The aim here is to find the strain along [0001] under uniaxial stress that gives SiSnC2 (P6_3mc) an electronic permittivity of 8.38 within 0.01. All calculations were done with PBE in VASP 6.6.1. Only -1.5, -1, -0.5 and 0 % can be used as settings.

I started at 0 %, which gives 8.42. First run: an extreme setting, and the value is too high. There is nothing further out in that direction, so the search moves the other way. -1 % gives 8.34.

Drawing a straight line through the two most recent results puts the target at roughly -0.50 %. The nearest setting I can use is -0.5 %. It gives 8.38. That is close enough to the target of 8.38, and no further runs were needed.